# Locating the strain along [100] under uniaxial stress that yields the required density in Fe7Ni (C2/m)

The density of Fe7Ni (C2/m) is calculated at several values of strain along [100] under uniaxial stress with PBE in GPAW 26.7.0, until it reaches 7.976 g/cm³ to within 0.005 g/cm³. Results can only be obtained for -0.8, 0, +0.8 and +1.6 %.

At 0 %, the first calculation gives 8.004 g/cm³. At this stage the result is too high. It is known that stretching a crystal usually lowers its density, so the search moved to +1.6 %, which gave 7.942 g/cm³. On a linear estimate from the two latest runs, the target lies near +0.72 %. The nearest setting is +0.8 %, giving 7.973 g/cm³. That is close enough to the target of 7.976 g/cm³, and the search stops after three runs.

Below is the full set of runs, listed in the order performed.

```json
[
  {"strain (%)": 0, "density (g/cm³)": 8.004},
  {"strain (%)": 1.6, "density (g/cm³)": 7.942},
  {"strain (%)": 0.8, "density (g/cm³)": 7.973}
]
```